We search for the strain along [1-100] under uniaxial stress that sets the mean nearest-neighbour distance of Sr3CrN3 (P6_3/m) to 2.1295 Å within 0.0004 Å. Each run uses PBE in VASP 6.6.1. Calculations are available only at 0, +1, +2 and +3 %.

The first run, at 0 %, gives 2.1357 Å. The opening run, at an extreme setting, returns too high a value. This leaves settings on one side only. With +1 %, the result is 2.1327 Å.

A linear estimate from the last two runs points to about +2.1 %. We run the closest available setting, +2 %. This yields 2.1297 Å. At +2 %, we obtain 2.1297 Å. This satisfies the target of 2.1295 Å.